# Screening crystals of two elements by density

Question: which of 14 crystals of two elements has a density of 6.1 g/cm³, within 0.6 g/cm³? The density is calculated with PBEsol+D4 in VASP 6.6.1, one candidate at a time.

For all candidates, the mean atomic mass is already available:

| candidate | structure | mean atomic mass (u) |
|---|---|---|
| TaN | CsCl type | 97.48 |
| KF | rock salt | 29.05 |
| BN | zinc blende | 12.41 |
| MgS | wurtzite | 28.18 |
| PbS | WC type | 119.63 |
| PbTe | rock salt | 167.40 |
| ScNb | WC type | 68.93 |
| WC | WC type | 97.93 |
| CdSe | rock salt | 95.69 |
| MnS | zinc blende | 43.50 |
| SnTe | CsCl type | 123.16 |
| AlN | zinc blende | 20.49 |
| Li2O | antifluorite | 9.96 |
| GaGe | zinc blende | 71.18 |

The choice uses a trend from earlier results for crystals of two elements: where the mean atomic mass is higher, the density is mostly higher.

First candidate: TaN, with 16.2 g/cm³.

The value exceeds the target, so the choice moves to a lower mean atomic mass. Li2O (9.96 u) gives 2.1 g/cm³.

Drawing a straight line through the last two results gives a mean atomic mass of about 34.79 u. The closest remaining crystal is KF, at 29.05 u, with 2.6 g/cm³.

To raise the result, the next crystal has a higher mean atomic mass: ScNb, 68.93 u, giving 5.8 g/cm³.

That is the crystal we were looking for, found after four runs.